Matching a target formation energy within crystals that contain cobalt

The search covers 11 crystals that contain cobalt for a formation energy of -0.526 eV/atom, within 0.030 eV/atom. Each candidate is run separately with PBE in VASP. The table lists the mean nearest-neighbour distance of each candidate, as known from earlier calculations.

```json
[
  {"candidate": "Co3PtSi3Ge", "structure": "Pm", "mean nearest-neighbour distance (Å)": 2.31},
  {"candidate": "CoNi2Cu4Ir", "structure": "Pm", "mean nearest-neighbour distance (Å)": 2.53},
  {"candidate": "Fe4Co2AgAu", "structure": "Pmmm", "mean nearest-neighbour distance (Å)": 2.48},
  {"candidate": "Ti2TaCo3Ge3", "structure": "Amm2", "mean nearest-neighbour distance (Å)": 2.47},
  {"candidate": "ScHfCo2", "structure": "P4/mmm", "mean nearest-neighbour distance (Å)": 2.71},
  {"candidate": "Co2Rh", "structure": "C2/m", "mean nearest-neighbour distance (Å)": 2.53},
  {"candidate": "Ta3NbCo8", "structure": "R3m", "mean nearest-neighbour distance (Å)": 2.50},
  {"candidate": "FeCoF4", "structure": "Cmmm", "mean nearest-neighbour distance (Å)": 2.02},
  {"candidate": "Mn3Co3Ni4", "structure": "P4mm", "mean nearest-neighbour distance (Å)": 2.47},
  {"candidate": "CoNiPd2O4", "structure": "C2/m", "mean nearest-neighbour distance (Å)": 1.94},
  {"candidate": "CoCuGe2", "structure": "Pmn2_1", "mean nearest-neighbour distance (Å)": 2.38}
]
```

Since a larger mean nearest-neighbour distance has mostly meant a higher formation energy for crystals that contain cobalt in earlier results, the next candidate is picked by its mean nearest-neighbour distance. The search starts with Mn3Co3Ni4, which gives 0.040 eV/atom. The result is too high. Next comes Co3PtSi3Ge, whose mean nearest-neighbour distance is smaller (2.31 Å). It gives -0.499 eV/atom. The result meets the target of -0.526 eV/atom, which ends the search with this crystal.